Selecting from crystals of space group P2/m by band gap

Calculations with HSEsol in VASP 6.6.1, done for one candidate at a time, are used to find which of 8 crystals of space group P2/m has a band gap of 4.4 eV, within 0.1 eV. The crystal structures were relaxed with PBE before these calculations.

The mean atomic mass, already known, is listed for each candidate below.

```
candidate,mean atomic mass (u)
Sc7GaN8,31.0
ZrCrAgS4,54.2
ZnCo3F8,32.8
ZrCrAgSe4,81.0
InCu7O4,52.0
Ta3VO8,60.1
ZrCrAgTe4,108.8
GeBiSbTe4,130.5
```

Guiding the choice is a trend seen in earlier results for crystals of space group P2/m: a higher mean atomic mass mostly goes with a smaller band gap.

The search begins with GeBiSbTe4, which gives 0.0 eV.

For ZnCo3F8, chosen for its lower mean atomic mass of 32.8 u after a result that was too low, the calculation gives 4.4 eV.

The target of 4.4 eV is met within the tolerance by this crystal, and no further candidates are needed.